## Identification of a crystal with a prescribed effective hole mass among crystals of three elements

The task is to identify which of 13 crystals of three elements has an effective hole mass of 1.1 mₑ within 0.1 mₑ. Candidates are calculated one after another with r2SCAN, using VASP.

Values of minimum direct gap from earlier calculations are given below for all candidates.

| candidate | minimum direct gap (eV) |
|---|---|
| NaCdSb (P4/nmm) | 0.4 |
| Ga3In2As5 (Cm) | 0.4 |
| Si14GeSn (P-42m) | 0.5 |
| CsFeS2 (Immm) | 1.6 |
| MgSnO3 (R-3) | 3.7 |
| SrP2C (R-3m) | 1.2 |
| Al6GaP7 (Cm) | 2.2 |
| Mg3ZnO4 (P3m1) | 2.7 |
| TaAgO3 (cubic perovskite) | 2.6 |
| Li5AgTe3 (P-62m) | 1.0 |
| Zr2SN2 (P-3m1) | 2.0 |
| Al2SbAs (Pmm2) | 1.3 |
| Al3BP4 (Amm2) | 1.3 |

In earlier results for crystals of three elements, the minimum direct gap and the effective hole mass mostly increase together. This relation, limited to crystals of three elements, served as a guide in the search.

The calculation for Li5AgTe3, chosen as the first candidate, gives 0.6 mₑ.

This result is too low, so a crystal with a larger minimum direct gap is taken next: Zr2SN2, with a minimum direct gap of 2.0 eV. It gives 0.5 mₑ.

Contrary to the expected trend, the value for Zr2SN2 lies further from the target. This shows that the minimum direct gap is not the only relevant factor, and further candidates are calculated. Since the value is too low, the search moves to a larger minimum direct gap. For Mg3ZnO4, with 2.7 eV, 1.1 mₑ is obtained.

This crystal is thus the one sought, and no further candidates were calculated. In total, three runs were made.